The aim here is to find the share of Mg replaced by Zn at which MgTe (NiAs type) has a lattice parameter c of 6.812 Å, to within 0.010 Å, using r2SCAN in VASP 6.6.1. Runs are only possible at the following settings: 0, 16.7, 50, 83.3 and 100 %.

A first calculation at 0 % yields 6.856 Å. With the first run already at an end of the range and its value too high, there was just one direction left to go. Moving that way to 16.7 % gave 6.805 Å. That is within the tolerance, so the search stops here. Between the runs, an interpolation suggests that 6.812 Å is reached exactly at about 14.4 %.